**Control of the exciton binding energy of H4SeCN2 (P2_12_12) by the pressure**

To find where the exciton binding energy of H4SeCN2 (P2_12_12) equals 1.23 eV within 0.04 eV, we vary the pressure and calculate each setting with HSE06+BSE in VASP. The structures come from a prior relaxation with HSE06+D3. We compute this quantity only at 0, 1, 2 and 3 GPa.

At 0 GPa, the calculation yields 1.82 eV. The search starts at one end of the range, where the value turns out too high. The remaining settings all lie on one side, and the run with 1 GPa returns 1.45 eV. The straight line through the two most recent points crosses the target at roughly 1.6 GPa. Running at 2 GPa, as close as the settings allow, gives 1.23 eV. The result meets the tolerance, and no further runs are needed.